Finding the strain along [1-100] under uniaxial stress at which WMoTe3S (P3m1) reached the minimum direct gap we wanted

The question was at which strain along [1-100] under uniaxial stress the minimum direct gap of WMoTe3S (P3m1) would reach 0.60 eV, within 0.01 eV, and we answered it with LDA calculations in GPAW. The geometries came from an earlier relaxation with rVV10. Only the settings -2, -1, 0, +1 and +2 % are admissible for the calculations.

The first run, at 0 %, gave 0.64 eV.

The value so far was too high. One point could not tell us the direction, so a second run at +2 % was needed, and it gave 0.57 eV.

We drew a straight line through the last two points, which hit the target near +1.1 %. We ran at +1 %, the closest setting we had, and got 0.61 eV.

That landed within the tolerance, which ended the search.